### Finding a target lattice parameter a among crystals of space group Imma that contain aluminium

Which of 13 crystals of space group Imma that contain aluminium has a lattice parameter a of 4.364 Å, within 0.100 Å? To find out, the lattice parameter a is calculated with r2SCAN in the unnamed code for one candidate at a time.

The table below gives the mean atomic mass of each candidate, which is known beforehand.

```
candidate  mean atomic mass (u)
ScZnAlO4                   28.8
TbAl4                      53.4
ScAlGa                     47.2
LuZr2AlO7                  45.1
MgAlGaO4                   26.4
AlCuMo                     62.2
TiAlCu                     46.1
YAlO3                      32.8
YAl4                       39.4
Na2AlNiF7                  24.1
Al3O4                      20.7
ZnAlGaO4                   32.3
AlCuW                      91.5
```

The search is guided by a trend seen in earlier results for crystals of space group Imma that contain aluminium, namely that those with a higher mean atomic mass mostly have a smaller lattice parameter a.

Starting with YAlO3, we obtain a lattice parameter a of 5.203 Å. This is too high, so the next candidate should have a higher mean atomic mass. We take TbAl4, with a mean atomic mass of 53.4 u, and obtain 4.421 Å. This is close enough to the target of 4.364 Å, so this is the crystal we set out to find.